**Matching a required density of PbTe (rock salt) through the pressure**

For PbTe (rock salt), the pressure was varied to bring the density to 8.13 g/cm³, within 0.02 g/cm³. Each run was a PET-OMat-S calculation in UPET 0.3.1. Calculations could be done only for the settings 0, 0.5, 1 and 1.5 GPa, and no values between or beyond these were available.

The search began at 0 GPa, with a result of 7.83 g/cm³. At this point the value was too low. From physics, pressure raises the density. Following this, 1 GPa was run next and gave 8.04 g/cm³.

From a straight line through the two most recent runs, the target lay at about 1.43 GPa. The next run was made at 1.5 GPa, the nearest available setting, and gave 8.14 g/cm³. Since this lay within the tolerance, no further runs were needed, and three runs had been made in total.

Every calculation mentioned so far is shown in the table below, listed in the order in which it was run.

\begin{tabular}{lr}
\hline
pressure (GPa) & density (g/cm³) \\
\hline
0 & 7.83 \\
1 & 8.04 \\
1.5 & 8.14 \\
\hline
\end{tabular}